Finding the biaxial strain in its plane that gives MoS2 (single layer) the wanted minimum optical phonon frequency

I want to know at which biaxial strain in its plane the minimum optical phonon frequency of MoS2 (single layer) comes to 284.0 cm⁻¹, within 0.4 cm⁻¹. To find out, I run PBEsol calculations in Quantum ESPRESSO 7.5. The settings at which I am able to carry out runs are -1.6, -0.8, 0, +0.8 and +1.6 %.

I begin at 0 %, which gives 286.1 cm⁻¹. Since the result lies above the target and one run says nothing about the direction, I add a run at +0.8 %, which gives 284.0 cm⁻¹. The result is close enough to the target, so I end the search after two runs.